The search seeks, among 8 crystals that contain molybdenum, one with a transverse speed of sound of 3.329 km/s to within 0.030 km/s, calculating each candidate in turn with EAM in LAMMPS.

The table lists the known mean atomic mass of every candidate.

```
candidate	structure	mean atomic mass (u)
AgMo3	P2/m	99
TaMo2	CdI2 type	124
TaMo	Cmmm	138
TiMo4	Fmmm	86
FeMo3	Fm-3m	86
TiTaMo2	P2/m	105
TaPtMo2	P4_2/mmc	142
CoMo2	I4/mcm	84
```

The choice is guided by earlier results for crystals that contain molybdenum, in which the transverse speed of sound is mostly lower where the mean atomic mass is higher. Starting with TaPtMo2, the result is 2.561 km/s. Too low, so the search turns to a lower mean atomic mass, choosing AgMo3 (99 u), which gives 2.974 km/s. Since the value is too low, CoMo2 follows, with its lower mean atomic mass of 84 u. The result is 3.618 km/s. To lower the result, TiMo4, with a higher mean atomic mass of 86 u, is calculated next: 3.323 km/s. This crystal is therefore the one sought, and the search ends.